Which of 9 crystals of space group Cmmm has a formation energy of -0.543 eV/atom, within 0.020 eV/atom? We calculate the formation energy one candidate at a time with PBEsol in GPAW.

We already have the mean nearest-neighbour distance for all candidates from earlier calculations. Here they are:

| candidate | mean nearest-neighbour distance (Å) |
|---|---|
| CaZn2Cu3 | 2.58 |
| WMoSi4 | 2.59 |
| ZrNbSi2N4 | 2.18 |
| Au7Pd | 2.85 |
| Ba3Ti2PbO9 | 2.15 |
| TiAl6W | 2.68 |
| TaZn2 | 2.72 |
| CuPd3 | 2.68 |
| NbMo5 | 2.70 |

Earlier results for crystals of space group Cmmm show that those with a larger mean nearest-neighbour distance mostly have a higher formation energy, which helps choose where to look next.

Our first calculation is for Au7Pd and gives -0.033 eV/atom. The value lies above the target, and NbMo5, whose mean nearest-neighbour distance of 2.70 Å is smaller, is tried next. The result is -0.038 eV/atom. Being too high, this points towards a smaller mean nearest-neighbour distance. The candidate CaZn2Cu3, with a mean nearest-neighbour distance of 2.58 Å, gives -0.189 eV/atom. The result is too high, so the next mean nearest-neighbour distance should be smaller. ZrNbSi2N4 has 2.18 Å. It gives -0.550 eV/atom. That matches the target of -0.543 eV/atom, and the search ends after four runs.